**Finding the pressure at which TiB2 (P6/mmm) reaches a target elastic constant C33**

Calculations with PBEsol in VASP 6.6.1 are used to find the pressure at which the elastic constant C33 of TiB2 (P6/mmm) equals 475.65 GPa within 2.00 GPa. Runs are restricted to 0, 2.5, 5 and 7.5 GPa, and the search is confined to these settings.

First, 2.5 GPa: the run gives 488.40 GPa. Since the result is too high and a single run says nothing about direction, 0 GPa is tried next. The result is 474.29 GPa. Since the result is within the tolerance, the search ends. Between the runs, interpolation puts exactly 475.65 GPa at about 0.24 GPa.